We look for the biaxial strain in the (0001) plane at which the Fermi velocity of MoN (NiAs type) equals 7.04 ×10⁵ m/s, allowing a tolerance of 0.01 ×10⁵ m/s. The answer comes from calculations with PBEsol in Quantum ESPRESSO 7.5. Calculations are available only at the following settings: -0.5, 0, +0.5 and +1 %.

The first run, at 0 %, gives 7.02 ×10⁵ m/s.

This is too low, and with only one run it is not yet clear which way to go. A second run is therefore made at +0.5 %, giving 7.00 ×10⁵ m/s.

The last two results, joined by a straight line, reach the target at about -0.50 %. Taking the nearest available setting, -0.5 %, gives 7.04 ×10⁵ m/s.

Since this lies within the tolerance, the search is finished.